Calculations with PET-OMat-S in UPET 0.3.1 were used to find the biaxial strain in the (0001) plane giving CoNi2Si6 (P-3m1) a mean nearest-neighbour distance of 2.301 Å, within 0.002 Å. No runs were possible between or beyond the listed settings, which were -4.5, -3, -1.5 and 0 %.

At 0 %, the first run gave 2.314 Å. So far the value had been too high. It is known that stretching a crystal usually moves its atoms apart. On that basis -1.5 % was chosen next, and it gave 2.305 Å. The step had helped but fell short, and a run further on at -4.5 % gave 2.286 Å. The target lay between the results at -4.5 % and -1.5 %, so the next run was made at -3 %, between the two. It gave 2.296 Å. Results for -3 % and -1.5 %, neighbouring settings, fell on either side of 2.301 Å, both outside the tolerance, so no setting was found. The result for -1.5 %, 2.305 Å, was the closest. On a straight line between the two results the target would be reached at about -2.2 %.

A record of all runs, in the order in which they were performed, is given below.

| strain (%) | mean nearest-neighbour distance (Å) |
|---|---|
| 0 | 2.314 |
| -1.5 | 2.305 |
| -4.5 | 2.286 |
| -3 | 2.296 |